# Finding the biaxial strain in the (001) plane that gives ZnCdC4S4N4 (I-4) a set strain normal to the plane

The strain normal to the plane of ZnCdC4S4N4 (I-4) depends on the biaxial strain in the (001) plane. We look for the setting that gives -2.5 %, within 0.4 %. Each run uses PBEsol in VASP. We restrict the search to the settings we can compute, which are -2.4, -1.2, +1.2 and +2.4 %.

The first run, at -2.4 %, gives 4.6 %. Physics points the way here: a crystal that is stretched in a plane usually gets thinner across it. With the value too high, we pick -1.2 %. The result is 2.3 %. We draw a straight line through the last two results. It hits the target near +1.3 %. We run at +1.2 %, the closest setting, and get -2.3 %. This meets the target of -2.5 %. The search ends.